# Choosing the pressure that gives ZrO2 (fluorite) its target density

Task: determine the pressure for which the density of ZrO2 (fluorite) equals 6.262 g/cm³ to within 0.007 g/cm³, using PBE calculations in GPAW 26.7.0. Only 0, 2, 4 and 6 GPa may be used as settings for the runs.

The first run, at 6 GPa, gives 6.312 g/cm³. At present the value is too high. It is known that pressure raises the density, so the search moves to 2 GPa. This gives 6.214 g/cm³. A straight line through the two latest results meets the target near 4.0 GPa, so the next run is at 4 GPa: 6.264 g/cm³. The result agrees with the target of 6.262 g/cm³ within the tolerance, so no further runs are needed.